The task is to find the biaxial strain in the (11-20) plane at which Ga2O3 (R-3c) has a mean nearest-neighbour distance of 1.9479 Å, within 0.0009 Å, using PBE calculations in VASP. The search is confined to -1.5, -1, -0.5 and 0 %, as these are the only settings at which runs can be made.

To begin with, a calculation at −1 % yields 1.9420 Å. The result so far is too low, and physics points the way: stretching a crystal usually moves its atoms apart. Moving accordingly to −0.5 % gives 1.9482 Å. With that, the target of 1.9479 Å is met within the tolerance after two runs. Strictly, interpolation between the runs suggests 1.9479 Å is hit at about −0.524 %.